**Finding a target Young's modulus among crystals of space group P6_3mc**

Which of 8 crystals of space group P6_3mc has a Young's modulus of 57 GPa, within 1 GPa? We calculate the Young's modulus for one candidate at a time, with rev-vdW-DF2 in VASP. We already have the mean nearest-neighbour distance for all candidates from earlier calculations. They are listed below.

| candidate | mean nearest-neighbour distance (Å) |
|---|---|
| Ga2TeSe | 2.523 |
| LaTeCl | 3.012 |
| SnSe | 2.761 |
| GeSe | 2.577 |
| ReTeS | 2.511 |
| PbSe | 2.830 |
| TiS2 | 2.419 |
| MoTeS | 2.529 |

Earlier results hold a useful hint for crystals of space group P6_3mc. Those with a larger mean nearest-neighbour distance tend to have a lower Young's modulus. So the mean nearest-neighbour distance guides the search. We begin with SnSe and obtain 39 GPa. The result is too low. A crystal with a smaller mean nearest-neighbour distance should help. We choose GeSe, at 2.577 Å, and get 50 GPa. A linear estimate through the two most recent results gives a mean nearest-neighbour distance of about 2.460 Å. Of the candidates still available, TiS2 lies nearest at 2.419 Å, and its result is 57 GPa. This crystal meets the target of 57 GPa. The search ends after three runs.